Target: an effective electron mass of 0.229 mₑ, within 0.040 mₑ, among 10 crystals of three elements. Each candidate is calculated in turn using PBE in GPAW.

Earlier calculations give the following band gap for each candidate.

```
candidate         band gap (eV)
Al4Sb3As (P-43m)          0.737
Ga3AsP2 (Cc)              1.004
MgZrO3 (Cm)               3.030
Al5AgS8 (F-43m)           1.261
Si2SeS3 (C2)              2.833
ScAl2N3 (Cc)              2.942
Ge3Sn3N8 (R-3m)           0.701
Al5AuS8 (F-43m)           1.002
ZnSiO3 (C2/m)             2.673
Sc2CS (P3m1)              1.295
```

Earlier results suggest that, within crystals of three elements, the effective electron mass is mostly larger where the band gap is larger. This informs the next choice.

The first candidate is Al4Sb3As, with an effective electron mass of 0.172 mₑ.

The result falls short, so a larger band gap is tried: Al5AuS8, at 1.002 eV, gives 0.211 mₑ.

This crystal is the one sought, and the search ends.